Which thickness of a film with (010) faces brings the density of states near the Fermi level of VW2Si6 (Immm) to 0.508 states/eV per atom, within 0.020 states/eV per atom? r2SCAN+rVV10 calculations in VASP are made at several settings to find out. Before these calculations, all structures had been relaxed with PBEsol. The available settings are limited to 3.9, 7.8, 11.7 and 15.6 Å.

The first run, at 3.9 Å, gives 0.960 states/eV per atom. With the extreme setting, the first result was too high. The search therefore continued on the one remaining side with 11.7 Å, which gave 0.571 states/eV per atom. Since the target was not yet reached, the search goes further to 15.6 Å, which gives 0.514 states/eV per atom. This lies within the tolerance of the target, so the search ends.